**Which biaxial strain in the (11-20) plane gives IrTe2 (CdI2 type) the Fermi velocity I want**

To find the biaxial strain in the (11-20) plane at which the Fermi velocity of IrTe2 (CdI2 type) comes to 5.94 ×10⁵ m/s, give or take 0.02 ×10⁵ m/s, I did a series of PBE+D3(BJ) runs in VASP 6.6.1. The only settings available for runs are -1.5, -0.75, 0, +0.75 and +1.5 %.

I began with +1.5 % and got 5.81 ×10⁵ m/s.
Since the starting setting was already an extreme one and the result was too low, I could only move in one direction. The next run, with +0.75 %, gives 5.93 ×10⁵ m/s.
That is close enough to 5.94 ×10⁵ m/s, so I ended the search here.